A crystal with a set maximum zone-centre phonon frequency without LO shift among crystals that contain niobium

Goal: among 12 crystals that contain niobium, one with a maximum zone-centre phonon frequency without LO shift of 203.23 cm⁻¹, within 20.00 cm⁻¹. Candidates run one by one with r2SCAN in the unnamed plane-wave code.

The mean nearest-neighbour distance of each candidate is known from earlier calculations.

```
candidate     structure  mean nearest-neighbour distance (Å)
Ta2NbCN2           Amm2                                 2.10
TaNbMo2            Cmm2                                 2.71
TiNb2MoN4          P3m1                                 2.18
Sc3NbN4           Pm-3m                                 2.23
ScNbSn2O6        P4/mmm                                 2.13
TaNb2C3           P-3m1                                 2.23
NbRuSi     half-Heusler                                 2.55
TiNbMo2            P2/m                                 2.72
NbVC               P3m1                                 2.09
NbWMo2             P2/m                                 2.75
Nb2Si2C3         I4/mmm                                 2.09
Nb2Au3           I4/mmm                                 2.88
```

For crystals that contain niobium, earlier results link a larger mean nearest-neighbour distance mostly to a lower maximum zone-centre phonon frequency without LO shift, which guides the next choice. First candidate: Ta2NbCN2, maximum zone-centre phonon frequency without LO shift 763.27 cm⁻¹. This is too high, so a crystal with a larger mean nearest-neighbour distance is taken next: Nb2Au3, whose mean nearest-neighbour distance is 2.88 Å. It gives 200.33 cm⁻¹. This crystal meets the target of 203.23 cm⁻¹ within tolerance. Search ends.